We are looking for a crystal with an elastic constant C11 of 315.0 GPa, give or take 9.0 GPa, among 11 crystals that contain germanium. Each candidate is calculated in turn with GFN1-xTB, using tblite. From earlier work, the mean nearest-neighbour distance of each candidate is as follows.

| candidate | mean nearest-neighbour distance (Å) |
|---|---|
| SiGe7 (P3m1) | 2.4929 |
| Si2Ge (P-3m1) | 2.4353 |
| TiSi4GeN8 (I-4) | 1.7732 |
| Si7GeSnC7 (P3m1) | 1.9688 |
| Si4Ge2PbC3 (I-4m2) | 2.1049 |
| GeSn4 (R-3m) | 2.6955 |
| Ti4GeC3 (P-43m) | 2.1006 |
| Si6GePb (P3m1) | 2.4589 |
| Si4GeC5 (I-4m2) | 1.9441 |
| Si5Ge3PbC3 (P3m1) | 2.1167 |
| SiGe (zinc blende) | 2.4678 |

Previous results suggest that, for crystals that contain germanium, the elastic constant C11 is mostly lower where the mean nearest-neighbour distance is larger. Candidates are picked with this in mind. The first candidate is SiGe, and its elastic constant C11 comes out as 114.2 GPa. As the result is below the target, the next candidate should have a smaller mean nearest-neighbour distance. Si4GeC5, at 1.9441 Å, comes out at 396.5 GPa. The last two results, joined by a straight line, point to a mean nearest-neighbour distance of about 2.0953 Å. Running Ti4GeC3 (2.1006 Å), the nearest remaining, gives 131.1 GPa. By a linear estimate the target sits at a mean nearest-neighbour distance of about 1.9922 Å, so the next candidate is Si7GeSnC7, with 1.9688 Å, the nearest of those left. Result: 316.1 GPa. This crystal is the one sought, and the search ends.